**Search over biaxial strain in the (100) plane for a chosen density of Li2TiO3 (C2/c)**

At which biaxial strain in the (100) plane does the density of Li2TiO3 (C2/c) come to 3.368 g/cm³, within 0.006 g/cm³? The search answers this with rigid-ion Morse calculations in LAMMPS. Calculations are available only at -1, 0, +1 and +2 %.

The search starts at 0 %. The result is 3.333 g/cm³. A result that is too low calls for a change of setting. The change is chosen because stretching a crystal usually lowers its density. -1 % is taken next. It yields 3.372 g/cm³.

The tolerance is met. The search took two runs in total. The runs interpolate to about -0.90 % for a value of exactly 3.368 g/cm³.